The longitudinal speed of sound of AlHO2 (Pmn2_1) as a function of biaxial strain in the (001) plane, and where it hits the target

We look for the biaxial strain in the (001) plane that brings the longitudinal speed of sound of AlHO2 (Pmn2_1) to 10.67 km/s, within 0.05 km/s, calculating each setting with PBEsol in Quantum ESPRESSO 7.5. Only the settings -1.5, 0, +1.5 and +3 % are available, so the search is limited to these values.

At 0 %, the first result is 10.34 km/s. Since the value is too low and one run cannot tell the direction, we also run at +1.5 %. The result is 10.01 km/s. From the last two runs, a linear estimate points to −1.5 %. Rounding to the nearest available setting, we run at −1.5 % and obtain 10.65 km/s. The result matches the target within the tolerance, so we stop here.